We look for a crystal with a volume per atom of 17.822 Å³, within 0.600 Å³. There are 16 crystals that contain boron to choose from. Each candidate is calculated on its own, with MACE-MPA-0 in MACE 0.3.16.

We already know the mean atomic mass of all candidates. The table gives it.

```
candidate	structure	mean atomic mass (u)
Na2Li2B2O5	P1	14.7
CuRuBC	Amm2	46.9
B2PN	R3m	16.7
AlInBAs3	P3m1	62.9
Ti5NiPb2B	Amm2	80.4
AlBP2	P3m1	24.9
GaBSb2	P3m1	81.0
AlGa3InBP6	P1	45.6
B6Sb5As	Cm	62.4
MgBe5B4O12	P2/m	13.8
LaPbB12	P4/mmm	34.0
FeCoB	Pbcm	41.9
Li3AuB4C4	P2/m	25.8
LaGa3B4O12	R32	29.2
Ga2B3P5	Imm2	32.7
CoBC	P-6m2	27.3
```

Among crystals that contain boron, the volume per atom is mostly larger where the mean atomic mass is higher. This is known from earlier results. We choose candidates with it in mind. Candidate 1 is MgBe5B4O12. We get a volume per atom of 7.582 Å³. The result is too low, so we go to a higher mean atomic mass. The next candidate is B6Sb5As (mean atomic mass 62.4 u). We get 17.803 Å³. This is the crystal we were looking for.